Among 12 crystals of three elements, we look for a minimum direct gap of 2.682 eV, allowing a tolerance of 0.100 eV. The minimum direct gap is computed with LDA in VASP 6.6.1, one candidate at a time. All structures used here were relaxed beforehand with r2SCAN.

For all candidates, the mean atomic mass is known in advance, as given in the following table.

```
candidate,structure,mean atomic mass (u)
BaSnS2,P2_1/c,80
LaTa3O9,Pnma,64
NbAsO4,P-1,39
CaSO4,Cmcm,23
Si5GeN8,I-4,23
Tl2SeBr6,Fm-3m,107
Cd3Se2S,P3m1,88
AlIn3O6,R3,47
Ge2SnO6,C2/c,40
Al3GaO6,R-3,25
ZnGeO3,R-3,37
BaPb3O4,I4mm,103
```

Earlier results for crystals of three elements show a tendency for the minimum direct gap to be smaller when the mean atomic mass is higher. This is used to guide the selection.

For Cd3Se2S, the first candidate, the minimum direct gap comes out as 0.411 eV. The result lies below the target. Moving to a lower mean atomic mass, we calculate AlIn3O6 (mean atomic mass 47 u) and find 1.872 eV. Since the result is too low, the next candidate should have a lower mean atomic mass. We choose ZnGeO3, with 37 u, and obtain 2.655 eV. With this result, the crystal sought has been found, after three runs in total.